The aim is the biaxial strain in the (010) plane at which WMo3S8 (Pmm2) has an effective hole mass of 0.715 mₑ, within 0.008 mₑ. Runs with PBE+D3(BJ) in VASP are used to find it. The available settings are limited to -1, 0, +1 and +2 %.

The search starts at 0 %, which gives 0.694 mₑ. This is too low, and one run does not show which way to go. A second run at -1 % gives 0.733 mₑ. No available setting meets the target of 0.715 mₑ. The results for the neighbouring settings -1 % and 0 % bracket it, but both lie outside the tolerance. -1 % comes closest, at 0.733 mₑ. A straight line between the two results crosses the target near -0.5 %.